To find which of 11 crystals that contain oxygen has a maximum zone-centre phonon frequency without LO shift within 20 cm⁻¹ of 743 cm⁻¹, I calculated the candidates in turn with PBE, using Quantum ESPRESSO 7.5.

The table below lists the mean nearest-neighbour distance of each candidate, which I took from earlier calculations.

| candidate | structure | mean nearest-neighbour distance (Å) |
|---|---|---|
| Ba2ZrTiO6 | Fm-3m | 2.1989 |
| ZrHfGe2O6 | P4/mmm | 2.2270 |
| TaCdO3 | cubic perovskite | 2.1791 |
| SrTiO3 | Imma | 2.1025 |
| LiGaO2 | P4/mmm | 1.9240 |
| SiO2 | P6_222 | 1.6209 |
| Li8ZrO6 | R-3 | 1.9442 |
| SiCO4 | C222_1 | 1.4327 |
| KTaO3 | Cmcm | 2.0363 |
| ZrHfO4 | Cmmm | 2.1069 |
| TiSiO4 | F-43m | 1.6621 |

Earlier results for crystals that contain oxygen show that those with a larger mean nearest-neighbour distance mostly have a lower maximum zone-centre phonon frequency without LO shift, so I used that to guide my choice.

For KTaO3, my first calculation, I got 870 cm⁻¹.

Too high. Next I took Ba2ZrTiO6, whose mean nearest-neighbour distance is larger (2.1989 Å), and got 744 cm⁻¹.

That makes this the crystal I was after, matching 743 cm⁻¹ closely enough.